Sought: the strain along [1-100] under uniaxial stress at which KHgSb (P6_3/mmc) has a volume per atom of 33.82 Å³, within 0.02 Å³. Calculated with PBEsol in VASP. No settings other than -4.5, -3, -1.5 and 0 % are available for runs.

First run at 0 %: 33.93 Å³. The value so far is too high. Since stretching a crystal usually gives it more volume, the next run uses -1.5 %, which gives 33.83 Å³. This meets the target within the tolerance. The search ends after two runs.